Target: a mean nearest-neighbour distance of 2.14 Å for Ba2CaOsO6 (Fm-3m), within 0.01 Å. Variable: pressure. Method: PET-OMat-S in UPET. Only the settings 0, 3, 6 and 12 GPa are accessible to the calculations.

Run 1 is made at 0 GPa. Result: 2.19 Å.
6 GPa is chosen next because the value so far is too high and pressure usually brings the atoms closer together. It gives 2.16 Å.
A straight line through the last two runs reaches the target at about 10.0 GPa. The nearest available setting is 12 GPa, which gives 2.14 Å.
That lies within the tolerance, so no further run is needed. Total: three runs.